**Which of the crystals of three elements has the minimum direct gap we are after?**

We have 9 crystals of three elements and want the one with a minimum direct gap of 0.94 eV, allowing 0.10 eV. The minimum direct gap is calculated with GLLB-SC in GPAW for one candidate at a time. The structures used here come from an earlier relaxation with LDA.

We already know the mean atomic mass of all candidates. They are listed below.

```
candidate  structure  mean atomic mass (u)
GaAlN2        Pmc2_1                    31
ZrHfO4          Pmmn                    56
Zn8SeS7         P3m1                    52
ZrHfSe4         Pmmn                    98
BaCa2As2       P-3m1                    73
ZrHfS4          Pmmn                    66
NaNbO3           R3c                    33
SnPbO3          Amm2                    75
SnPbO3          P4mm                    75
```

To choose the next candidate, we use a trend seen in earlier results for crystals of three elements: those with a higher mean atomic mass mostly have a smaller minimum direct gap.

1. Starting with ZrHfO4, we get a minimum direct gap of 7.40 eV.
2. Too high. Next is ZrHfSe4, whose mean atomic mass is higher, at 98 u. Its result is 0.90 eV.

We are within the tolerance now, so the search stops here with this crystal after two runs.